Finding a crystal with a set estimated Vickers hardness among crystals that contain arsenic

To find which of 11 crystals that contain arsenic reaches an estimated Vickers hardness of 6.56 GPa within 0.09 GPa, we ran PET-OMat-S+D3(BJ) calculations in UPET 0.3.1, one candidate at a time. The table below lists the formation energy of each candidate, taken from earlier calculations.

```json
[
  {"candidate": "Al3In2SbAs4 (R3m)", "formation energy (eV/atom)": -0.21},
  {"candidate": "InAs (zinc blende)", "formation energy (eV/atom)": -0.17},
  {"candidate": "Al4As3P (P-43m)", "formation energy (eV/atom)": -0.45},
  {"candidate": "Ga5AsP4 (Imm2)", "formation energy (eV/atom)": -0.38},
  {"candidate": "Al4As3P (R3m)", "formation energy (eV/atom)": -0.45},
  {"candidate": "Ga4InAsP4 (I-4)", "formation energy (eV/atom)": -0.33},
  {"candidate": "Ga4Sb2AsP (I-42m)", "formation energy (eV/atom)": -0.17},
  {"candidate": "Al3In2AsP4 (R3m)", "formation energy (eV/atom)": -0.37},
  {"candidate": "AlGaInAs3 (Cm)", "formation energy (eV/atom)": -0.27},
  {"candidate": "Al4AsP3 (P-43m)", "formation energy (eV/atom)": -0.53},
  {"candidate": "Ga2AsP (P3m1)", "formation energy (eV/atom)": -0.34}
]
```

Among crystals that contain arsenic, a higher formation energy had mostly gone with a lower estimated Vickers hardness in earlier results, and we chose candidates accordingly. A first calculation for Ga5AsP4 gave 7.26 GPa. Since the result was too high, we chose AlGaInAs3, with a higher formation energy (-0.27 eV/atom). Its result was 4.87 GPa. From a linear estimate through the last two results, the target lay near a formation energy of -0.35 eV/atom. Of the candidates left, Ga2AsP came closest with -0.34 eV/atom. It gave 6.50 GPa. That matched the target of 6.56 GPa, and no further crystals were checked.